Calculations with VASP 6.6.1, using r2SCAN+rVV10, are performed candidate by candidate in order to find which of 11 crystals that contain fluorine has a band gap of 4.15 eV, within 0.20 eV. The calculations start from structures that had been relaxed with PBE+D3(BJ).

The following table lists the known mean atomic mass of all candidates.

\begin{tabular}{lrr}
\hline
candidate & structure & mean atomic mass (u) \\
\hline
SbI3Cl3F5 & P1 & 59 \\
NbPF & P-6m2 & 48 \\
GeSnF8 & C2/m & 34 \\
SbI3Cl7F & P1 & 64 \\
ScAuH2F2 & R3m & 47 \\
TaAsF & P3m1 & 92 \\
TaSbF8 & Cmmm & 45 \\
TaNF & P3m1 & 71 \\
GaAuF4 & Cmmm & 57 \\
SbI3F8 & P-1 & 55 \\
GaH4NF4 & I4/mcm & 16 \\
\hline
\end{tabular}

The choice is guided by earlier results for crystals that contain fluorine, in which the band gap is mostly smaller where the mean atomic mass is higher.

The first candidate is GaAuF4, whose band gap comes out at 0.55 eV. This is too low, so a crystal with a lower mean atomic mass is taken next: GaH4NF4, whose mean atomic mass is 16 u. It gives 5.98 eV. Joining the last two results by a straight line suggests a mean atomic mass near 30 u. Among those left, GeSnF8 (34 u) is the nearest and gives 4.20 eV. This crystal therefore meets the requirement, and the search is complete.